Which of the crystals that contain zirconium has the wanted shear modulus

Of 8 crystals that contain zirconium, one is sought whose shear modulus is 72 GPa, within 4 GPa. Runs use PET-OMat-S in UPET 0.3.1, one candidate after another. Values of volume per atom for the candidates come from earlier calculations and are given below.

| candidate | volume per atom (Å³) |
|---|---|
| Zr2HfC (P6_3/mmc) | 18.490 |
| Zr4VN5 (R-3m) | 11.501 |
| Zr7HfC3N5 (Cm) | 12.421 |
| ZrHf3Si3Ge (Pm) | 17.593 |
| Zr3CrMo4N8 (P3m1) | 10.789 |
| ZrNbMo2N4 (P2/m) | 10.884 |
| ZrCu2Si2 (I4/mmm) | 14.471 |
| ZrHf4C2N3 (Imm2) | 12.120 |

For crystals that contain zirconium, earlier results link a larger volume per atom with a lower shear modulus in most cases. That trend steers the choice of candidate.

1. Starting with Zr3CrMo4N8, the result is 142 GPa.
2. Since the value is too high, ZrCu2Si2 is chosen for its larger volume per atom of 14.471 Å³. Its result is 70 GPa.

The crystal matches the target of 72 GPa, so no further crystals need checking.